# Finding the pressure that gives CoSbO3 (P4mm) a chosen volume per atom

What pressure brings the volume per atom of CoSbO3 (P4mm) to 10.393 Å³? We accept anything within 0.030 Å³ and find it with PET-OMAD-S calculations in UPET 0.3.1. The list of possible settings is short: 0, 3, 6 and 9 GPa. Nothing outside that list can be run.

A first run at 0 GPa gives 10.912 Å³.

The result is too high. It helps to recall that pressure lowers the volume per atom. Following that, we try 3 GPa, which gives 10.627 Å³.

A straight line through the two most recent points crosses the target at about 5.5 GPa. Running at the nearest setting, 6 GPa, gives 10.399 Å³.

That is within the tolerance, and the search stops after three runs.